This brief searches 12 crystals that contain sodium for one whose band gap is 1.579 eV, to within 0.200 eV. Each candidate is calculated in turn with HSE06@PBE, using GPAW. Structural relaxation was done beforehand, with PBEsol.

The table below lists the mean atomic mass of each candidate, which is already known.

| candidate | structure | mean atomic mass (u) |
|---|---|---|
| NaAgCl2 | R-3m | 50 |
| Ba4NaBi3O | I4/mcm | 135 |
| NaLiTa2O6 | Amm2 | 49 |
| NaGaS2 | I4/mcm | 39 |
| Na5LiS6 | Amm2 | 26 |
| NaN3 | C2/m | 16 |
| NaSb | P2_1/c | 72 |
| KNa2TlF6 | Fm-3m | 40 |
| NaLiB2Cl8 | Amm2 | 28 |
| NaLiIn2Se4 | C222_1 | 72 |
| NaSbS2 | R-3m | 52 |
| NaLi3Br4 | Pm-3m | 45 |

Within crystals that contain sodium, those with a higher mean atomic mass have mostly shown a smaller band gap in earlier results, and this guides the search. For NaAgCl2, the first candidate, the calculated band gap is 4.053 eV. The result lies above the target. The next candidate therefore has a higher mean atomic mass: NaSb, at 72 u, which gives 0.888 eV. Too low. A lower mean atomic mass should help, so NaSbS2 (52 u) comes next and yields 1.568 eV. This is the crystal that was sought, and no further candidates need to be checked.